Among 12 crystals of the CsCl type, we looked for a crystal whose lattice parameter a came to 2.9640 Å, to within 0.0200 Å, running LAK in VASP 6.6.1 for one candidate at a time. The mean atomic mass of every candidate was already known and was listed as follows.

| candidate | mean atomic mass (u) |
|---|---|
| AlRu | 64.0 |
| TaCu | 122.2 |
| CuW | 123.7 |
| MgPd | 65.4 |
| LuIr | 183.6 |
| AuW | 190.4 |
| AlCu | 45.3 |
| YIr | 140.6 |
| AgW | 145.9 |
| LiCu | 35.2 |
| KBr | 59.5 |
| BeNi | 33.9 |

Among crystals of the CsCl type, earlier results showed a higher mean atomic mass mostly going with a larger lattice parameter a, and that guided which candidate we picked.

We picked KBr to start with, and it came out at 3.9628 Å. With the result above the target, we chose BeNi, which had a lower mean atomic mass at 33.9 u, and got 2.6128 Å. A straight line through the last two results put the target at a mean atomic mass of about 40.6 u. Of the crystals left, AlCu came nearest, with 45.3 u, and it gave 2.9848 Å. Joining the last two results with a straight line, we put the target at a mean atomic mass of roughly 44.7 u. We took LiCu, the closest one left at 35.2 u, and got 2.9590 Å. This was the crystal we wanted, so we stopped there.